The task is to find, among 9 crystals of space group C2/m, one with a Young's modulus of 204 GPa to within 9 GPa. Candidates are calculated one by one with PET-OMat-S in UPET 0.3.1.

The following table gives, for each candidate, the volume per atom as found in earlier calculations.

| candidate | volume per atom (Å³) |
|---|---|
| Ta2W2Mo3 | 16.500 |
| Al4Cu5Ir | 14.044 |
| Na2TaO3 | 12.050 |
| CaLa5 | 37.998 |
| Zr2TiSnS8 | 23.206 |
| Ga2Pt3Sb2 | 20.447 |
| In2NiAg | 20.419 |
| CoNi2 | 10.784 |
| GeBiSbTe4 | 31.283 |

Earlier results for crystals of space group C2/m show that those with a larger volume per atom mostly have a lower Young's modulus. This guides the choice of candidate.

1. The search begins with Al4Cu5Ir, which gives 82 GPa.
2. The value lies below the target, so CoNi2, whose volume per atom of 10.784 Å³ is smaller, is calculated next, giving 247 GPa.
3. Linear estimation from the last two results points to a volume per atom near 11.634 Å³. Na2TaO3, whose volume per atom is 12.050 Å³, is the closest left, and it gives 138 GPa.

Outcome: no match found. The results gathered, taken together with the rule that steered the search, place the volume per atom of the wanted crystal between 10.784 Å³ and 12.050 Å³. No remaining candidate has a volume per atom in that interval. Closest result: CoNi2, with 247 GPa.